Looking for the share of Ge replaced by Si that puts the lattice parameter a of MgGeN2 (P3m1) at 3.21 Å to within 0.01 Å, using PET-OMAD-S calculations in UPET. The available settings are limited to 0, 33.3, 66.7 and 100 %, and the answer must be sought among these.

The first run, at 33.3 %, gives 3.17 Å. That is too low, and one run doesn't show which way to go, so we tried 66.7 % next. It gives 3.13 Å. Wrong direction. We switched to 0 % on the other side and got 3.21 Å. That matches 3.21 Å within the tolerance. Search finished.